This section shows how to search a set of 11 crystals that contain potassium for a Debye temperature of 297.33 K, within 10.00 K. The Debye temperature of each candidate is calculated in turn with MACE-MPA-0 in MACE 0.3.16.

The following table gives the volume per atom for every candidate. These values were obtained in earlier calculations.

```
candidate          volume per atom (Å³)
KMn2As2 (I4/mmm)                  21.28
KSrNbSbO6 (F-43m)                 14.11
KHf2AlO6 (Amm2)                   18.39
KYHf2O6 (P4/mmm)                  13.71
K2Si2O5 (I4_1/a)                  16.85
KScNb2O6 (Amm2)                   13.49
KHf2AlO6 (Fm-3m)                  14.06
K2BaS2 (P-3m1)                    33.29
K2SrC2O6 (R-3m)                   15.68
K2ZrRuO6 (Fm-3m)                  13.41
KGdTe2 (R-3m)                     37.02
```

For crystals that contain potassium, earlier results suggest a simple rule: where the volume per atom is larger, the Debye temperature is mostly lower. We let this rule guide the search.

For the first run we choose KYHf2O6, and obtain 479.66 K. This is too high, so we next choose a crystal with a larger volume per atom: KMn2As2, whose volume per atom is 21.28 Å³. It gives 255.80 K. A straight line through the last two results places the target at a volume per atom of about 19.88 Å³. Of the remaining candidates, KHf2AlO6 (Amm2) comes nearest, with 18.39 Å³, and it gives 292.25 K. This crystal meets the target within the tolerance, which concludes the search.